The question is which of 11 crystals of three elements has a formation energy of -2.202 eV/atom, within 0.070 eV/atom. I calculate the formation energy with SevenNet-0 in SevenNet 0.13.0, one candidate at a time. We already have the mean nearest-neighbour distance for every candidate from earlier calculations. They are:

\begin{tabular}{lr}
\hline
candidate & mean nearest-neighbour distance (Å) \\
\hline
SnPbO3 (R3c) & 2.18 \\
SiGeO4 (F-43m) & 1.63 \\
In2Os2O7 (Fd-3m) & 2.05 \\
B2SbAs (P3m1) & 2.14 \\
HfTiN2 (P-3m1) & 2.19 \\
ZnAlPb (P4mm) & 2.73 \\
VRuSi4 (P4/mmm) & 2.49 \\
InCuO (Aem2) & 2.00 \\
MgBi2O6 (P-42\_1m) & 2.11 \\
Ta2WMo (Immm) & 2.77 \\
CaFe2As2 (I4/mmm) & 2.48 \\
\hline
\end{tabular}

For crystals of three elements, earlier results show the mean nearest-neighbour distance and the formation energy mostly rising together. I use this to pick the next candidate.

1. CaFe2As2 goes first, at -0.576 eV/atom.
2. Too high, so I move to a smaller mean nearest-neighbour distance. SiGeO4 has 1.63 Å and comes out at -2.187 eV/atom.

It falls within the tolerance, so this crystal is the one, found after two runs.